# Selecting one of the crystals of space group Pm-3m that contain carbon by its linear thermal expansion coefficient at 300 K

To find a linear thermal expansion coefficient at 300 K of 5.91 ×10⁻⁶/K, within 0.10 ×10⁻⁶/K, among 13 crystals of space group Pm-3m that contain carbon, I ran PBEsol calculations in VASP 6.6.1 for one candidate after another. For each candidate, the formation energy from earlier calculations is as follows.

<table>
<tr><th>candidate</th><th>formation energy (eV/atom)</th></tr>
<tr><td>TiTa3C4</td><td>−0.78</td></tr>
<tr><td>Ti3AlC</td><td>−0.64</td></tr>
<tr><td>Hf3NbC4</td><td>−0.94</td></tr>
<tr><td>Ti3CdC</td><td>−0.51</td></tr>
<tr><td>Ti3NbC4</td><td>−0.88</td></tr>
<tr><td>Lu3InC</td><td>−0.59</td></tr>
<tr><td>Zr4C3N</td><td>−1.23</td></tr>
<tr><td>HfTi3C4</td><td>−0.89</td></tr>
<tr><td>Zr3TiC4</td><td>−0.86</td></tr>
<tr><td>Zr3NbC4</td><td>−0.86</td></tr>
<tr><td>ZnNi3C</td><td>−0.10</td></tr>
<tr><td>CdNi3C</td><td>−0.04</td></tr>
<tr><td>Sc3PbC</td><td>−0.75</td></tr>
</table>

As a guide, earlier results for crystals of space group Pm-3m that contain carbon suggest that a higher formation energy usually goes with a larger linear thermal expansion coefficient at 300 K, and candidates are chosen on that basis.

The first candidate is Lu3InC, with a calculated linear thermal expansion coefficient at 300 K of 7.90 ×10⁻⁶/K. That is too high, so the next candidate should have a lower formation energy: HfTi3C4, at −0.89 eV/atom. It gave 5.85 ×10⁻⁶/K. With this result, the crystal sought has been found, after two runs.